Screening films that contain indium for a chosen surface energy

This search covers 10 films that contain indium. The target is a surface energy of 0.308 J/m², within 0.070 J/m², and each candidate gets its own r2SCAN run in the unnamed code. Earlier calculations give the mean nearest-neighbour distance of each candidate. They are listed below.

```json
[
  {"candidate": "YSc2InN4(100)", "crystal structure": "I-4m2", "film": "4.6 Å", "mean nearest-neighbour distance (Å)": 2.18},
  {"candidate": "GaInSb2(11-20)", "crystal structure": "R3m", "film": "9.1 Å", "mean nearest-neighbour distance (Å)": 2.69},
  {"candidate": "In5Sb2P3(100)", "crystal structure": "Imm2", "film": "6.5 Å", "mean nearest-neighbour distance (Å)": 2.60},
  {"candidate": "AlGa3InP5(11-20)", "crystal structure": "R3m", "film": "7.8 Å", "mean nearest-neighbour distance (Å)": 2.35},
  {"candidate": "V2In(100)", "crystal structure": "I4/mmm", "film": "7.9 Å", "mean nearest-neighbour distance (Å)": 2.54},
  {"candidate": "GaIn2As3(11-20)", "crystal structure": "P3m1", "film": "6.4 Å", "mean nearest-neighbour distance (Å)": 2.54},
  {"candidate": "InSb(001)", "crystal structure": "Pa-3", "film": "7.9 Å", "mean nearest-neighbour distance (Å)": 2.81},
  {"candidate": "Sc4InN5(100)", "crystal structure": "C2/m", "film": "9.2 Å", "mean nearest-neighbour distance (Å)": 2.08},
  {"candidate": "AlInP2(11-20)", "crystal structure": "P3m1", "film": "10.0 Å", "mean nearest-neighbour distance (Å)": 2.39},
  {"candidate": "In3Ru(100)", "crystal structure": "P4_2/mnm", "film": "14.0 Å", "mean nearest-neighbour distance (Å)": 2.67}
]
```

Earlier results for films that contain indium show that a larger mean nearest-neighbour distance mostly goes with a lower surface energy. This guides the choice.

For In5Sb2P3(100), the first candidate, the surface energy is 0.590 J/m².

Since the result is too high, the next candidate has a larger mean nearest-neighbour distance: In3Ru(100), at 2.67 Å, giving 1.536 J/m².

In3Ru(100) goes the wrong way, against the rule of thumb. The mean nearest-neighbour distance alone does not decide the result. Since the result is too high, the next candidate has a larger mean nearest-neighbour distance: InSb(001), at 2.81 Å, giving 0.331 J/m².

That matches 0.308 J/m². The search ends after three runs.